### A target minimum direct gap sought within crystals that contain selenium

From a set of 12 crystals that contain selenium, a crystal with a minimum direct gap of 1.97 eV (tolerance 0.07 eV) is sought. The calculations are carried out with PBEsol in FLEUR MaX-R8.1, for one candidate at a time.

For all candidates, the mean atomic mass is available in advance, as shown below.

| candidate | structure | mean atomic mass (u) |
|---|---|---|
| NaLaSe2 | R-3m | 80.0 |
| NaBiSe2 | R-3m | 97.5 |
| Ca4Te3Se | Pm-3m | 77.8 |
| NbCu3Se4 | P-43m | 74.9 |
| Zn3CdSe3S | R3m | 72.2 |
| MgZn2Se3 | P3m1 | 65.3 |
| Mg6Te5Se | P-3m1 | 71.9 |
| MgZnSe2 | P3m1 | 61.9 |
| Y2SeO2 | I4/mmm | 57.8 |
| Bi2Se3 | P-3m1 | 131.0 |
| Cd2SeS | R3m | 84.0 |
| Zn2TeSe | P-4m2 | 84.3 |

The search is guided by earlier results for crystals that contain selenium: in these, a higher mean atomic mass is mostly accompanied by a smaller minimum direct gap.

1. The initial calculation, for Cd2SeS, returns 0.61 eV.
2. This lies below the target. With its lower mean atomic mass of 57.8 u, Y2SeO2 is calculated next and gives 2.47 eV.
3. A straight line through the last two results puts the target at a mean atomic mass of about 64.8 u. Among the remaining candidates, MgZn2Se3 comes nearest, with 65.3 u, and it gives 1.42 eV.
4. The straight line defined by the last two results meets the target at a mean atomic mass of approximately 61.4 u. The next calculation is therefore for MgZnSe2, whose mean atomic mass of 61.9 u is the closest available, and it gives 1.57 eV.

After four runs, the search is closed without a result. The rule used to select candidates, taken together with the values already computed, places the required mean atomic mass between 57.8 u and 61.9 u. No untried candidate lies in this range. Of the crystals examined, MgZnSe2 came nearest, with 1.57 eV.